Target: a lattice parameter a of 2.8242 Å (tolerance 0.0006 Å) for ReAsF (P-6m2), to be reached by adjusting the pressure. Method PBE+D3(BJ), code VASP. The available settings are 0, 0.5, 1 and 1.5 GPa, and runs at any other setting are not possible.

Run 1, at 0 GPa: 2.8285 Å.

The current value is too high. Since pressure usually shortens the lattice parameters, the next run uses 0.5 GPa, which gives 2.8242 Å.

This matches the target within tolerance. Two runs in total.